This search covers 10 crystals that contain aluminium and targets a minimum direct gap of 3.1 eV within 0.2 eV. The minimum direct gap is calculated for each candidate in turn, with PBE in GPAW 26.7.0.

The table below gives the known mean atomic mass of every candidate.

```
candidate,mean atomic mass (u)
Al2O3 (Ia-3),20
Al2S3 (R-3c),30
TaAlO4 (C2/m),45
LiZnAlF6 (P312),24
AlAsO4 (I-4),28
TaMnAlRh (F-43m),91
Al3B2P5 (Imm2),26
Al2Ga3SbN6 (Cm),39
KHf2AlO6 (Amm2),52
AlGa5N6 (P31m),38
```

Earlier results for crystals that contain aluminium show that those with a higher mean atomic mass mostly have a smaller minimum direct gap, which guides our choice among them. The first result, for TaMnAlRh, is 0.3 eV. The value is too low, and KHf2AlO6, having a lower mean atomic mass of 52 u, is therefore examined. It gives 3.1 eV. That matches the target of 3.1 eV, so this is the crystal sought.